The question addressed here is what pressure gives MgGeO3 (R32) a lattice parameter c of 13.47 Å, to within 0.01 Å. Each step is a calculation with PBE, carried out in VASP. The available settings are limited to 0, 2, 4 and 8 GPa.

A first calculation at 0 GPa returns 13.51 Å. It is known that pressure usually shortens the lattice parameters. As the value at this point was too high, 4 GPa was chosen next and returned 13.41 Å. On a straight-line estimate the target falls at about 1.6 GPa, so the next run is at the nearest setting, 2 GPa. It gives 13.46 Å. The value is accepted, being within the tolerance, and the search ends.